We run GPAW with PBE at several values of the biaxial strain in the (0001) plane until the mean nearest-neighbour distance of PbTe (NiAs type) lies within 0.0020 Å of 3.2998 Å. Runs are possible only at -4.5, -3, -1.5 and 0 %, and the search therefore stays within this set.

At -1.5 %, the first calculation yields 3.2824 Å. So far the value is too low. We know that stretching a crystal usually moves its atoms apart. The next run therefore uses 0 % and returns 3.2985 Å. With this result inside the tolerance around the target of 3.2998 Å, the search concludes after two runs.